The runs below seek the biaxial strain in the (001) plane at which CdZnS2 (P-4m2) has a maximum zone-centre phonon frequency without LO shift of 298.75 cm⁻¹, within 1.00 cm⁻¹. All of them were carried out with PBE+D3(BJ) in SIESTA 5.4.2. Because runs are possible only at -2.4, -1.2, 0, +1.2 and +2.4 %, any setting outside this list lies beyond what the data set can address.

The first run, at 0 %, gives 308.36 cm⁻¹. The result is too high, but one run cannot show which way the setting should change, so the next calculation is done at -2.4 %. It gives 317.53 cm⁻¹.

From a straight line through the previous two points, the target should lie at about +2.5 %. The run at +2.4 %, the closest setting available, returns 298.11 cm⁻¹. With this the search was complete, since the result is within the tolerance.

The following table records each of the runs described above, kept in the order in which they were made.

```
strain (%)  max. phonon at Γ, no LO shift (cm⁻¹)
0                                         308.36
-2.4                                      317.53
2.4                                       298.11
```